### Screening crystals that contain molybdenum by transverse speed of sound

Among 9 crystals that contain molybdenum, we seek one whose transverse speed of sound is 4.50 km/s within 0.08 km/s, calculating candidates one by one with PET-MAD-S 1.6 in UPET.

Each candidate's mean atomic mass is known from the outset and appears in the table that follows.

```
candidate,structure,mean atomic mass (u)
Ta3Mo,Fm-3m,160
NbMo2N3,P6_3/mmc,54
VMo3N4,P2/m,49
WMoAs2P2,Cm,82
TaNbMo4,Cmmm,110
Mo2SiGe3,Amm2,73
NbMo,Cmmm,94
W2MoN3,Cm,84
Zr3NbMo2N6,Cm,54
```

Which candidate to try is decided with reference to crystals that contain molybdenum, for which earlier work shows that a higher mean atomic mass is mostly accompanied by a lower transverse speed of sound.

For WMoAs2P2, the first crystal calculated, the transverse speed of sound is 3.53 km/s.

To raise the result, a candidate with a lower mean atomic mass is needed, and NbMo2N3 (54 u) is calculated next, giving 4.55 km/s.

This is the crystal that was looked for, and no further candidates need be examined.